This section records a search for the strain along [0001] under uniaxial stress that brings the density of ZrWN2 (P-6m2) to 11.324 g/cm³, with a tolerance of 0.010 g/cm³. All runs use PBE in GPAW. Calculations are available only at the following settings: 0, +1, +2 and +3 %.

At 0 %, the first run yields 11.390 g/cm³. It is known that stretching a crystal usually lowers its density. With the current value too high, the next run therefore uses +1 % and returns 11.328 g/cm³. This is within the tolerance, and the search ends after two runs.